**Biaxial strain in the (001) plane required for a target density in Al3Ni5 (Cmmm)**

The question considered is which biaxial strain in the (001) plane brings the density of Al3Ni5 (Cmmm) to 6.81 g/cm³, with a tolerance of 0.02 g/cm³. It is answered by PET-OMat-S calculations in UPET. The search is restricted to the computed settings, namely -3, -2, -1 and 0 %.

Starting at 0 %, the value obtained is 6.69 g/cm³. As stretching a crystal usually lowers its density, and the value obtained so far was too low, the search continued with -1 %. The result was 6.76 g/cm³. From the last two points, a linear estimate puts the target at roughly -1.7 %. The nearest setting is -2 %, where the result is 6.84 g/cm³. No setting meets the tolerance. The target of 6.81 g/cm³ lies between the results for the neighbouring settings -2 % and -1 %, but neither is close enough. The closer of the two is -2 %, with 6.84 g/cm³. A straight line between the two results reaches the target at about -1.6 %.

The following table gives all runs described above, in the order in which they were made.

```
strain (%)  density (g/cm³)
0                      6.69
-1                     6.76
-2                     6.84
```